Using r2SCAN in GPAW, we calculate the minimum direct gap of 11 crystals of space group Pm one at a time until one reaches 1.86 eV, within 0.10 eV. The crystal structures had been relaxed beforehand with a different method, PBEsol. For each candidate, the mean atomic mass is known in advance, as the following table shows.

| candidate | mean atomic mass (u) |
|---|---|
| Al5GaN6 | 24.06 |
| Al2GaInS6 | 43.09 |
| AlGa5P6 | 46.79 |
| Ga2In2As3P | 78.10 |
| Al2GaBiO6 | 42.87 |
| Cd4Se3S | 89.83 |
| Mg4CdHgAs4 | 70.99 |
| YAlGa2N4 | 38.92 |
| Cd3HgTe2Se2 | 118.87 |
| Na2TaNbO6 | 41.58 |
| Cd4SeS3 | 78.10 |

Within crystals of space group Pm, those with a higher mean atomic mass have in earlier results mostly shown a smaller minimum direct gap, so the mean atomic mass serves as a guide when choosing among the candidates. Beginning with Al2GaBiO6, we find a minimum direct gap of 3.09 eV. The value is too high. A higher mean atomic mass should help, so we take Mg4CdHgAs4, whose mean atomic mass is 70.99 u, and obtain 0.59 eV. Drawing a straight line through the last two results, we expect the target near a mean atomic mass of 56.71 u. The closest remaining candidate is AlGa5P6 (46.79 u), which yields 1.93 eV. We have therefore found the crystal in question and can stop here.